### Which strain along [001] under uniaxial stress gives Ta3NbO10 (Pm) the minimum direct gap we want?

I want the minimum direct gap of Ta3NbO10 (Pm) to come to 2.561 eV, within 0.004 eV, and I search for the strain along [001] under uniaxial stress that achieves this with PBE calculations in VASP 6.6.1. I can only run the calculations at 0, +0.5, +1 and +1.5 %, so the answer must be picked from these settings.

Starting at 0 %, I obtain 2.540 eV.

My first run already used a setting at one end of the range, and its value came out too low. That leaves only settings on one side, so I try +1 % next. It gives 2.559 eV.

Close enough: the search finishes here, after two runs in total.